### Finding the strain along [110] under uniaxial stress that sets the effective electron mass of Sc2Hg3Sb4 (P-43m)

For Sc2Hg3Sb4 (P-43m) we seek the strain along [110] under uniaxial stress that brings its effective electron mass to 0.401 mₑ, allowing a tolerance of 0.010 mₑ. The calculations are run with vdW-DF2 in SIESTA. It should be borne in mind that the atomic positions and cell shapes come from a prior relaxation with r2SCAN. The calculations can be carried out only at the following settings: 0, +1.2, +2.4 and +3.6 %.

We begin at 0 % and obtain 0.450 mₑ. The opening run, at an extreme setting, gave too high a value. That leaves settings on a single side. Next is +1.2 %, with a result of 0.400 mₑ. The value is now close enough to 0.401 mₑ, and no further runs are needed. By interpolation between the runs made, the value would equal 0.401 mₑ at roughly +1.18 %.